This section searches 8 crystals that contain selenium for one with a density of 4.623 g/cm³. A deviation of 0.100 g/cm³ is allowed. Each candidate is calculated separately with PBE in the unnamed plane-wave code. The mean atomic mass does not need to be calculated. The table lists it for every candidate.

```
candidate          mean atomic mass (u)
PtTeSe3 (P4mm)                    111.9
HgPtSeF3 (P1)                      88.6
WSe (zinc blende)                 131.4
Zr2SeS2 (P4/mmm)                   65.1
Cd3Te2Se (P6_3mc)                 111.9
Mg3Se4 (P-3m1)                     55.5
GeSe3 (I4/mmm)                     77.4
Be3B2Se (P6/mmm)                   21.3
```

The choice of candidate follows earlier results. For crystals that contain selenium, the mean atomic mass and the density mostly rise together. For the first run, I chose Be3B2Se. Its calculated density is 3.518 g/cm³. The last result is below the target. So I looked for a higher mean atomic mass. Mg3Se4 has a mean atomic mass of 55.5 u and gives 4.070 g/cm³. The last two results define a straight line. On this line, the target lies at a mean atomic mass of about 89.8 u. The next candidate is HgPtSeF3, with 88.6 u. It gives 7.086 g/cm³. From the last two results, a straight line points to a mean atomic mass near 61.6 u. Among those left, Zr2SeS2 has the closest value, 65.1 u. The calculation gives 4.568 g/cm³. The result lies within the tolerance. This crystal is the answer, found after four runs.